We have 10 crystals that contain aluminium and want the one with a band gap of 3.640 eV, allowing 0.100 eV. The band gap is calculated with BLYP in SIESTA for one candidate at a time. Before these calculations, all structures were relaxed with r2SCAN.

We already know the mean atomic mass of all candidates. They are listed below.

| candidate | mean atomic mass (u) |
|---|---|
| YSc2AlO6 (R32) | 30.2 |
| Sc3Al3Ga5BN12 (P31m) | 31.0 |
| AlN (zinc blende) | 20.5 |
| LaAlO3 (R-3c) | 42.8 |
| AlRu2W (Heusler) | 103.2 |
| Sc3Al3In5BN12 (P31m) | 40.4 |
| AlGaAsP (Pmm2) | 50.7 |
| LuAl3 (P6_3/mmc) | 64.0 |
| MgAl2AgAu2 (P-3m1) | 96.7 |
| Al5GaN6 (P4/mmm) | 24.1 |

For crystals that contain aluminium, a higher mean atomic mass mostly goes with a smaller band gap, according to earlier results. This helps us decide which candidate to try. For MgAl2AgAu2, our first candidate, the calculation gives 0.000 eV. The value is too low, so we choose YSc2AlO6, which has a lower mean atomic mass of 30.2 u. The calculation gives 3.650 eV. The result is within the tolerance, and this crystal is the one the search was after.